At which share of As replaced by P does the formation energy of GaAlAs2 (Cm) reach -0.4663 eV/atom, within 0.0060 eV/atom? Calculations with PBEsol in Quantum ESPRESSO answer this. The data set covers 0, 33.3, 66.7, 83.3 and 100 % and no other settings.

The search begins at 100 %, with a result of -0.4887 eV/atom. The first result, from an end setting, was too low. Settings on one side are all that is left. We try 83.3 % next. The result is -0.4670 eV/atom. This is within the tolerance. The search ends here.